We look among 9 crystals of space group Amm2 for one whose minimum direct gap is 1.133 eV, to within 0.080 eV. Each candidate is calculated separately with PBE in Quantum ESPRESSO 7.5. For every candidate, the volume per atom is available from earlier calculations. They are listed below.

\begin{tabular}{lr}
\hline
candidate & volume per atom (Å³) \\
\hline
NaLiTa2O6 & 12.6 \\
Al3InP4 & 22.1 \\
Al4AsP3 & 21.5 \\
CsPbCl3 & 36.7 \\
PbTiO3 & 13.1 \\
MgZn2CdO4 & 14.0 \\
La4Se3S2O2 & 25.9 \\
ZrSiGe2O6 & 13.2 \\
Zr2HfTiO8 & 11.2 \\
\hline
\end{tabular}

Earlier results for crystals of space group Amm2 show that those with a larger volume per atom mostly have a smaller minimum direct gap. That guides the choice here.

First candidate: PbTiO3. Its minimum direct gap comes out at 2.654 eV. Above target. Next is La4Se3S2O2, with a larger volume per atom of 25.9 Å³. Result: 0.965 eV. On a straight line through the last two points, the target needs a volume per atom of roughly 24.6 Å³. Nearest among those left: Al3InP4, at 22.1 Å³. It gives 1.521 eV. After three runs, the search ends without a match. The rule behind the search, together with the results, puts the volume per atom of the wanted crystal between 22.1 Å³ and 25.9 Å³, and no candidate we have not yet tried lies in that interval. The nearest result was for La4Se3S2O2, with 0.965 eV.